### Required pressure for a target lattice parameter a in Y2TeSe2 (I-4m2)

This memo tracks a search on Y2TeSe2 (I-4m2). The pressure is varied until the lattice parameter a is 4.233 Å within 0.010 Å. All runs use PBEsol in GPAW. Results can be obtained only for 0, 2, 4 and 6 GPa.

We begin at 0 GPa and get 4.322 Å. The value so far is too high. Since pressure usually shortens the lattice parameters, the next setting is 2 GPa. It gives 4.255 Å. The last step went the right way but not far enough. Next is 4 GPa, further on. It gives 4.198 Å. No available setting hits the target. 4.233 Å lies between the results of the adjacent settings 2 GPa and 4 GPa, and both are outside the tolerance. The nearer one is 2 GPa, at 4.255 Å. A linear estimate places the target at about 2.8 GPa.

All runs are listed below in the order they were made.

```
pressure (GPa)	a (Å)
0	4.322
2	4.255
4	4.198
```